**C (diamond): dependence of the density on biaxial strain in the (001) plane**

The aim is to find the biaxial strain in the (001) plane at which the density of C (diamond) equals 3.47 g/cm³ to within 0.01 g/cm³. Calculations were performed with PBEsol in GPAW. Within this data set, the setting takes the values -1.6, -0.8, 0, +0.8 and +1.6 % only.

The search starts at +0.8 %, with a result of 3.51 g/cm³. The result is too high. The side of the next step is fixed by the fact that stretching a crystal usually lowers its density, and the run at +1.6 % gave 3.47 g/cm³. With this result inside the tolerance, the search is complete. It required two runs.